Finding a crystal with a chosen electron affinity among films with (11-20) faces that contain selenium

We have 13 films with (11-20) faces that contain selenium and want one whose electron affinity is 4.456 eV, give or take 0.030 eV. We calculate the electron affinity for one candidate after another with LDA in CP2K 2026.2. The structures we start from come out of an earlier relaxation with PBEsol, not with the method used here. The table below collects the band gap of each candidate, as earlier calculations give it.

```
candidate          crystal structure   film  band gap (eV)
MnHgTeSe(11-20)                 P3m1  4.4 Å           0.68
Hg5Se2S3(11-20)                  R3m  6.4 Å           1.06
Zn3Cd2SeS4(11-20)                R3m  4.0 Å           2.31
GeSn2Te2Se(11-20)               P3m1  4.3 Å           0.78
MgCdSeS(11-20)                   R3m  6.2 Å           2.06
MnZnSe2(11-20)                  P3m1  8.1 Å           0.60
Pb5TeSe4(11-20)                 R-3m  8.7 Å           0.90
Pb5Se2S3(11-20)                 R-3m  8.5 Å           1.03
Zn4CdSe5(11-20)                  R3m  4.0 Å           2.29
ZnHg4Te4Se(11-20)                R3m  4.5 Å           1.55
Sc2SeSO(11-20)                P6_3mc  7.1 Å           1.62
Sn2TeSe(11-20)                  R-3m  4.3 Å           1.01
MnCdSeS(11-20)                   R3m  3.8 Å           0.42
```

For films with (11-20) faces that contain selenium, earlier results tell us something useful: when the band gap is larger, the electron affinity is mostly smaller. So we let the band gap steer the search. We try Zn4CdSe5(11-20) first and find 3.576 eV. The result is below the target, so we go for a smaller band gap. With MnHgTeSe(11-20), at 0.68 eV, we get 4.395 eV. If we draw a straight line through the last two points, the target sits near a band gap of 0.56 eV. The closest remaining candidate is MnZnSe2(11-20), at 0.60 eV, and it gives 4.444 eV. The calculation for MnZnSe2(11-20) gives 4.444 eV, and that meets the target.